Finding the biaxial strain in the (0001) plane that gives CaSb2O6 (P-31m) the wanted minimum direct gap

Goal: find the biaxial strain in the (0001) plane that brings the minimum direct gap of CaSb2O6 (P-31m) to 3.110 eV, give or take 0.030 eV. Method: PBEsol, code: Quantum ESPRESSO. Runs are possible only at -4.5, -3, -1.5 and 0 %.

Starting point: -3 %, which gives 3.646 eV. Too high, but one point says nothing about the direction. A second run at -4.5 % gives 3.762 eV. Going the other way this time, we run at -1.5 % and obtain 3.439 eV. The value moved toward the target but did not reach it, so we push on to 0 %. The result is 3.106 eV. That is within the tolerance, so the search ends here. The setting that would give exactly 3.110 eV lies, by interpolation, near -0.02 %.